### Search over pressure for a chosen lattice parameter a in Co2PdRuGe2 (P-6m2)

The aim is to find the pressure at which the lattice parameter a of Co2PdRuGe2 (P-6m2) reaches 4.1395 Å, to within 0.0100 Å. The lattice parameter a is calculated with PET-OMat-S in UPET 0.3.1. Calculations are available only at the following settings: 0, 5, 10 and 20 GPa.

The search begins at 10 GPa, which gives 4.1625 Å.

As the result to date is too high, and because pressure usually shortens the lattice parameters, the search moves to 20 GPa. This gives 4.1112 Å.

The target of 4.1395 Å is bracketed by the neighbouring settings 10 GPa and 20 GPa, but neither result lies within the tolerance. The closest is 10 GPa, which gives 4.1625 Å. A linear interpolation between the two results suggests that the target would be reached at around 14.5 GPa. No setting is therefore selected.